**The pressure at which TaO2F (P4_2/mmc) reaches a given band gap**

To find the pressure at which TaO2F (P4_2/mmc) has a band gap of 2.144 eV (within 0.004 eV), calculations were run with PBE using VASP 6.6.1. Within this data set, results can only be looked up at 0, 1.5, 3, 4.5 and 6 GPa.

Starting at 0 GPa, the calculation gives 2.059 eV. The first run used a setting at one end of the available range, and its value came out too low. Only settings on one side of it remain, so the next run uses 3 GPa. It gives 2.103 eV.

A straight line through the last two runs reaches the target at about 5.8 GPa. The nearest available setting is 6 GPa, which gives 2.144 eV. This is within the tolerance, and the search ends after three runs.